Choosing the biaxial strain in the (001) plane at which CaS (rock salt) attains a required density

This section looks for the biaxial strain in the (001) plane at which the density of CaS (rock salt) comes to 2.61 g/cm³ (to within 0.01 g/cm³). The calculations use PBEsol in ABINIT. Calculations can be run only at the following settings: 0, +0.8, +1.6 and +2.4 %.

The search starts at 0 %. The result there is 2.68 g/cm³.

So far the result is too high. Given that stretching a crystal usually lowers its density, the setting on the side indicated is +1.6 %, and it yields 2.61 g/cm³.

Since this is close enough to 2.61 g/cm³, the search ends at this point.